ZrNi (Cmcm): locating the thickness of a film with (001) faces that yields a chosen density of states near the Fermi level

The question is at which thickness of a film with (001) faces the density of states near the Fermi level of ZrNi (Cmcm) reaches 0.859 states/eV per atom, within 0.008 states/eV per atom. Calculations with PBE in VASP are used to answer it. No settings other than 6.1, 8.1, 10.2 and 12.2 Å could be computed in this series.

A first calculation was made at 10.2 Å. It gave 0.883 states/eV per atom. As the value is too high and the direction is not yet known, a second point was calculated at 8.1 Å. The result was 0.982 states/eV per atom. Since the previous step led away from the target, 12.2 Å was tried on the other side. The result was 0.864 states/eV per atom. This result falls within the accepted tolerance around the target of 0.859 states/eV per atom. No further setting was tested.